**Screening crystals of space group P4/mmm for a target formation energy**

Which of the 9 crystals of space group P4/mmm has a formation energy of −1.793 eV/atom, to within 0.100 eV/atom? The formation energy is calculated for one candidate at a time with PBEsol in GPAW.

For all candidates, the mean atomic mass is available in advance:

| candidate | mean atomic mass (u) |
|---|---|
| Pb2BiAsO6 | 79 |
| HfTaPb2O6 | 87 |
| NaCaO2 | 24 |
| Sr2NbAlO6 | 39 |
| AgRu3 | 103 |
| CsCd4AsN2 | 86 |
| W3MoO12 | 52 |
| Sc2V2CoCu | 52 |
| In2SbN | 91 |

Earlier results for crystals of space group P4/mmm show that those with a higher mean atomic mass mostly have a higher formation energy, and this guides the choice of the next candidate.

The search starts with Pb2BiAsO6. Its formation energy comes out at −0.975 eV/atom. The result lies above the target. We therefore move to a lower mean atomic mass and try Sc2V2CoCu (52 u), which gives −0.008 eV/atom. The result for Sc2V2CoCu moved away from the target, contrary to the rule of thumb, so the mean atomic mass does not determine the outcome on its own. The search continues. Since the value is too high, NaCaO2 is tried next because of its lower mean atomic mass of 24 u. Its result is −1.802 eV/atom. As this falls within the tolerance, the search ends with this crystal after three runs.